Solving for biaxial strain in the (001) plane: the volume per atom of NiAs2 (Pnnm)

Which biaxial strain in the (001) plane yields a volume per atom of 16.639 Å³ (within 0.010 Å³) for NiAs2 (Pnnm)? We answer with PET-OMat-S calculations in UPET. Only 0, +0.75, +1.5 and +2.25 % are available as settings for the runs.

We start at 0 % and obtain 16.566 Å³. The current result is too low. We use the fact that stretching a crystal usually gives it more volume and choose +0.75 % as the next setting. This run gives 16.644 Å³. With this run the target 16.639 Å³ is met within the tolerance. The search is complete after two runs.